The question is which thickness of a film with (110) faces gives GeSe2 (I-42d) a mean nearest-neighbour distance of 2.332 Å, allowing 0.002 Å. It is settled by PET-OMat-S calculations in UPET. Calculations are available only at the following settings: 6.4, 8.6, 10.7 and 12.9 Å.

Starting at 8.6 Å yields 2.316 Å. Since one run cannot show the direction, a second is made at 10.7 Å after this low value. It returns 2.333 Å. That result meets the target of 2.332 Å within the tolerance, so no further runs are needed.